# Protocol: selecting one of the crystals that contain titanium by its shear modulus

Aim: a crystal among 12 crystals that contain titanium with a shear modulus of 131.6 GPa, within 5.0 GPa. Method: PET-MAD-S 1.6 in UPET 0.3.1, one candidate at a time.

Known values of the formation energy, from earlier calculations, for each candidate:

```
candidate   structure  formation energy (eV/atom)
Ti2PtMoSi4         Pm                      −0.491
HfTi2WSi4          Pm                      −0.614
HfTi2MoN4        Pmm2                      −1.568
RbTi2PC          P4mm                      −0.554
TiTa2MoSi8       Pmm2                      −0.334
HfTi4NbC6        P3m1                      −0.999
HfTiSiN           R3m                      −1.172
ZrTi3Si4           Cc                      −0.825
TiMo3            Cmmm                      −0.077
HfTi5CN5           Cm                      −1.846
TiSi2C3        P6_3mc                      −0.260
TiSi4GeN8          Pm                      −1.130
```

In earlier results for crystals that contain titanium, the ones with a higher formation energy have mostly shown a lower shear modulus. This guides which candidate I try next.

For the first candidate, Ti2PtMoSi4, the result is 55.1 GPa. The value is below the target. I move to HfTiSiN, whose formation energy is lower (−1.172 eV/atom), and obtain 92.4 GPa. Too low. The next candidate has a lower formation energy: HfTi2MoN4 (−1.568 eV/atom). The result is 190.0 GPa. Outcome: no crystal found. The window for the formation energy set by the results and the search rule runs from −1.568 eV/atom to −1.172 eV/atom, and I have no untried candidate inside it. Closest result: HfTiSiN, 92.4 GPa.